At which biaxial strain in the (10-10) plane does MgZnCd2O4 (P3m1) reach a density of 5.286 g/cm³, within 0.010 g/cm³? We answer this with SevenNet-l3i5 calculations in SevenNet 0.13.0. The available settings are -2.4, -1.2, 0, +1.2 and +2.4 %, and runs are limited to these.

At 0 %, the first result is 5.363 g/cm³. The value so far is too high. Since stretching a crystal usually lowers its density, the next run uses +1.2 %, which gives 5.314 g/cm³. Next, a linear estimate: about +1.9 %. The nearest available setting is +2.4 %, and it gives 5.266 g/cm³. No setting reaches the target. +1.2 % and +2.4 % are neighbours, and 5.286 g/cm³ lies between their results, yet neither falls within the tolerance. The closest is +2.4 %, with 5.266 g/cm³, and a straight line between the two results meets the target at about +1.9 %.